Task: among 11 point defects in crystals that contain beryllium, find one with a gap between filled and empty levels of 2.6 eV ± 0.1 eV. Candidates are calculated one by one with HSE06 in the unnamed code.

For reference, the distance to the site's neighbours of each candidate, known from previous calculations, is tabulated here.

| candidate | crystal structure | defect | mean distance to neighbours (Å) |
|---|---|---|---|
| BeAg2SnSe4 | I-4 | Bi-doped, cell of 32 atoms | 2.508 |
| Zn4BeTe2Se3 | Imm2 | Al-doped, cell of 30 atoms | 2.562 |
| BeSe | zinc blende | Au-doped, cell of 54 atoms | 2.495 |
| BeCdGe2As4 | I-4 | Si-doped, cell of 40 atoms | 2.394 |
| BeCd3S4 | P-43m | Se-doped, cell of 32 atoms | 2.285 |
| Zn5Be2Se3S4 | R3m | I-doped, cell of 42 atoms | 2.782 |
| BeCdGe2P4 | I-4 | Cu-doped, cell of 40 atoms | 2.284 |
| BeSiN2 | Pna2_1 | As-doped, cell of 64 atoms | 2.080 |
| BeO | P4_2/mnm | As-doped, cell of 32 atoms | 2.052 |
| BeS | zinc blende | Ge-doped, cell of 54 atoms | 2.273 |
| BeTe | zinc blende | 12.5% S | 2.221 |

Among point defects in crystals that contain beryllium, earlier results indicate that a larger distance to the site's neighbours mostly goes with a smaller gap between filled and empty levels. The choice of candidates was guided by this.

First run, Al-doped Zn4BeTe2Se3: gap between filled and empty levels 0.0 eV.

Below target, hence a candidate with a smaller distance to the site's neighbours: BeTe with 12.5% S (distance to the site's neighbours 2.221 Å) gives 2.5 eV.

With this result the search ends, since this crystal is the one being looked for.